# Finding the shear strain between [1-100] and [11-20] that gives BP (wurtzite) a wanted minimum direct gap

Here we search for the shear strain between [1-100] and [11-20] that gives BP (wurtzite) a minimum direct gap of 2.3 eV, within 0.1 eV, using r2SCAN in VASP. Keep in mind that runs can be done at 0, +2.25, +4.5 and +6.75 % and nowhere in between.

At 0 %, the first result is 2.9 eV.

The first result, taken at an end of the range, was too high. That leaves settings on one side only, so we go on with +4.5 %, which yields 2.3 eV.

That is close enough to 2.3 eV, so we stop.